We want to find, among 14 crystals that contain zinc, a crystal with an effective electron mass of 0.10 mₑ, allowing 0.01 mₑ either way. The effective electron mass is calculated for one candidate after another with LDA in GPAW 26.7.0.

Here is the band gap for each candidate, as found in earlier calculations.

```
candidate,band gap (eV)
SrZn2P2 (P-3m1),0.6
Zn3CdO4 (Cm),0.3
Mg3Zn5Te2Se6 (P1),1.2
Zn3Te2Se (P3m1),0.6
ZnCu2SiS4 (I-42m),1.3
Mg4ZnHgO6 (P-3m1),1.3
MgZn2O3 (Imm2),1.5
ZnHgF4 (Cmmm),1.2
ZnCd2Se3 (I-4m2),0.6
MgZnSe2 (R3m),1.6
Zn8Cd2TeSe4S5 (Pm),0.9
Zn4TeSe3 (Cm),0.8
BaSr2Zn3O6 (C2),2.3
Mg2Zn3O5 (Cm),1.6
```

When we look at earlier results for crystals that contain zinc, a larger band gap tends to go with a larger effective electron mass. That gives us a sensible way to choose.

1. To begin, we take ZnCu2SiS4, which gives 0.21 mₑ.
2. We are above the target, so we go to Zn4TeSe3, whose band gap of 0.8 eV is smaller. This gives 0.09 mₑ.

This crystal matches the target closely enough, and the search is complete.